**Setting the density of states near the Fermi level of HfWN2 (P-6m2) by adjusting the thickness of a film with (11-20) faces**

The target is a density of states near the Fermi level of 0.662 states/eV per atom for HfWN2 (P-6m2), with a tolerance of 0.020 states/eV per atom, and the setting to be varied is the thickness of a film with (11-20) faces. The calculations are done with PBEsol in VASP. It should be kept in mind that the runs are restricted to the settings 4.4, 5.8, 7.3 and 8.8 Å.

The search begins at 8.8 Å, where the result is 0.469 states/eV per atom.

The search began at one of the two extreme settings, and the value obtained there was too low. This leaves only the settings on a single side as options, and 5.8 Å was run next. It gave 0.651 states/eV per atom. With this result the target of 0.662 states/eV per atom is met within the tolerance, and the search ends.